**A screen of crystals that contain titanium by shear modulus**

We looked for a crystal among 15 crystals that contain titanium whose shear modulus is 106 GPa, with a tolerance of 5 GPa. Each candidate was calculated in turn with PET-OMat-S in UPET. Here are the formation energies of all the candidates, as found in earlier calculations.

| candidate | formation energy (eV/atom) |
|---|---|
| TiGaAu (half-Heusler) | -0.411 |
| Ti2ZnPd (P4mm) | -0.417 |
| ZrHfTi4N6 (P3m1) | -1.761 |
| ZrTi2VSi6Ge2 (C222) | -0.459 |
| Ti2SnB (P6_3/mmc) | -0.515 |
| TiNbSi2 (Pmm2) | -0.444 |
| BaLiTiH6 (F-43m) | -0.216 |
| TiTa2VC4 (Pmmm) | -0.669 |
| TiMnZnPb (Pmm2) | 0.159 |
| TiCoGe2 (Pmn2_1) | -0.272 |
| Ti2N (P-31m) | -1.330 |
| TiPt6Si2 (P-6) | -0.648 |
| TiVP2 (Imm2) | -0.906 |
| TiAlW4 (Cmmm) | -0.017 |
| HfTiNb2Si4 (Pm) | -0.696 |

Previous results for crystals that contain titanium suggest that the formation energy and the shear modulus tend to move in opposite directions: a higher formation energy mostly means a lower shear modulus. We let this guide our choice.

1. We started with ZrHfTi4N6, which gives 146 GPa.
2. This is higher than we want, so we went to TiVP2, whose formation energy of -0.906 eV/atom is higher. We get 82 GPa.
3. Drawing a straight line through the two latest results, we expect the target near a formation energy of -1.227 eV/atom. The closest remaining candidate is Ti2N at -1.330 eV/atom, which gives 104 GPa.

So this is the crystal we were looking for.